Which of the point defects in crystals that contain gallium has the wanted substitution energy?

The task: find, among 13 point defects in crystals that contain gallium, a crystal whose substitution energy is 3.98 eV, within 0.20 eV. Each candidate gets its own r2SCAN+rVV10 calculation in the unnamed code. The next table collects the change in volume per atom for each candidate, as found in earlier calculations.

```
candidate   crystal structure                      defect  change in volume (%)
AlGa5N6                  P3m1  Cd-doped, cell of 48 atoms                 1.449
Al4GaInN6                  Cm   O-doped, cell of 48 atoms                 0.772
GaInO3               P6_3/mmc  Co-doped, cell of 40 atoms                 0.123
GaAlAs2                    Cm  Zn-doped, cell of 36 atoms                −0.138
Ti3Ga                P6_3/mmc  In-doped, cell of 24 atoms                 1.878
Ga3InP4                  Amm2  Mg-doped, cell of 32 atoms                −0.518
GaAgO2                 Pna2_1  Al-doped, cell of 32 atoms                −0.747
Ti2GaN               P6_3/mmc  Al-doped, cell of 32 atoms                 0.183
MgGa2O4                  Imma  Sn-doped, cell of 56 atoms                 2.023
GaN               zinc blende  Cd-doped, cell of 32 atoms                 2.159
Zn2GaNO2               Cmc2_1  Ge-doped, cell of 36 atoms                 0.748
YGaO3                    Pnma  Cd-doped, cell of 40 atoms                 2.675
GaCuHg2Se4                I-4  Sn-doped, cell of 40 atoms                 1.865
```

The choice follows a trend seen in earlier results for point defects in crystals that contain gallium. Those with a larger change in volume per atom mostly have a higher substitution energy. We start with Mg-doped Ga3InP4, whose substitution energy comes out at 0.33 eV. The result falls short, so we pick Cd-doped AlGa5N6, whose change in volume per atom is larger at 1.449 %. We obtain 4.13 eV. This is the crystal we are looking for, so the search stops here.